## Finding a target effective electron mass among crystals that contain oxygen

To find, among 12 crystals that contain oxygen, the one with an effective electron mass of 0.64 mₑ, within 0.02 mₑ, I calculated the candidates one by one using WC in FLEUR. The crystal structures themselves had been relaxed beforehand with r2SCAN. The following table gives the band gap of all the candidates, as found in earlier calculations.

\begin{tabular}{lrr}
\hline
candidate & structure & band gap (eV) \\
\hline
Sr2HfGeO6 & Fm-3m & 4.525 \\
ZrTiSn2O6 & Fm-3m & 1.716 \\
ZrO2 & P4\_2/nmc & 3.993 \\
LaLuO3 & R-3c & 3.783 \\
LaScO3 & P-6m2 & 1.497 \\
ScAlO3 & R-3c & 3.988 \\
CaZr2PbO6 & Cmmm & 2.879 \\
Ba2TaBiO6 & R-3 & 2.511 \\
LaAl2BiO6 & P-3m1 & 2.147 \\
BaHf2PbO6 & P4/mmm & 3.426 \\
LuYO3 & R-3c & 2.991 \\
Mg2ZrTiO6 & P4/mmm & 0.653 \\
\hline
\end{tabular}

For crystals that contain oxygen, earlier results show the band gap and effective electron mass mostly rise together: where the band gap is larger, the effective electron mass is mostly larger as well. That guided the choice.

The first candidate was Mg2ZrTiO6, with an effective electron mass of 0.28 mₑ. That is too low, so next I took a crystal with a larger band gap: LaScO3, whose band gap is 1.497 eV. It gave 0.53 mₑ. A linear estimate from the last two results gives a band gap of roughly 1.868 eV, so I took ZrTiSn2O6, the nearest of those left at 1.716 eV, and got 0.24 mₑ. The rule of thumb failed for ZrTiSn2O6, whose result lay further from the target, so the band gap alone does not settle it. The search continued from that point. Since the result was below the target, I moved to Ba2TaBiO6, with a larger band gap of 2.511 eV, and got 0.49 mₑ. The last two results, joined by a straight line, point to a band gap of about 2.988 eV. Among the remaining crystals LuYO3 is closest, with 2.991 eV, and it gave 0.45 mₑ. The result for LuYO3 moved away from the target, against the rule of thumb, so the band gap is clearly not all that counts. I carried on with the search from there. To bring the value up, the next candidate needed a larger band gap, so I took BaHf2PbO6 (3.426 eV), which gave 0.65 mₑ. This is therefore the crystal the search was meant to find, reached after six runs.